We search 10 crystals of three elements for an effective electron mass of 0.444 mₑ, within 0.010 mₑ, with one PBEsol calculation in VASP per candidate. Previously calculated band gaps of the candidates are given in the table below.

| candidate | structure | band gap (eV) |
|---|---|---|
| Mg2Hg3S5 | Imm2 | 0.690 |
| Mg3SeS2 | P-6m2 | 1.939 |
| KCdF3 | cubic perovskite | 2.932 |
| LiZnSb | half-Heusler | 0.758 |
| Cd4CCl4 | I4/mmm | 0.555 |
| Li6SbAs | Amm2 | 0.440 |
| Hf3GeO8 | Pmm2 | 2.075 |
| Cs3Bi7Se12 | Cm | 0.550 |
| Al2Hg3S6 | R3 | 1.090 |
| HfSnO4 | P-42_1m | 2.552 |

Since earlier results for crystals of three elements show that a larger band gap mostly goes with a larger effective electron mass, the choice follows this trend.

LiZnSb comes first and gives 0.058 mₑ. Being too low, the result calls for a larger band gap. KCdF3, with 2.932 eV, gives 0.445 mₑ. This result is within tolerance of the target, so this is the crystal sought.